### Tuning the volume per atom of WMo6C7 (P-6m2) through the biaxial strain in the (11-20) plane

We searched for the biaxial strain in the (11-20) plane that gave WMo6C7 (P-6m2) a volume per atom of 9.984 Å³, within 0.020 Å³. The calculations used PBEsol in VASP. We could run the calculations at -1.6, -0.8, 0, +0.8 and +1.6 % and at no other settings.

The search began at 0 %, which gave 10.196 Å³.

So far the result was too high. It is known that stretching a crystal usually gives it more volume. That pointed to -1.6 % as the next setting. The run gave 9.979 Å³.

The result was close enough to the target of 9.984 Å³. The search ended after two runs.